**Finding the biaxial strain in the (001) plane at which CdSb (Pbca) reaches a target strain normal to the plane**

The task is to bring the strain normal to the plane of CdSb (Pbca) to −0.7 %, within 0.1 %, by changing the biaxial strain in the (001) plane. Each run is an LDA calculation in VASP. Only a fixed set of settings can be used. These are -1.5, -0.75, +0.75 and +1.5 %.

At −0.75 %, the first run gives 0.7 %.

The last run gives a value that is too high. The next setting follows from the fact that a crystal that is stretched in a plane usually gets thinner across it. It is +1.5 %, and it gives −1.3 %.

Fit a straight line to the last two points. It predicts the target at about +0.82 %. So we try +0.75 %, which gives −0.7 %.

It is within the tolerance. So three runs were enough to reach the target.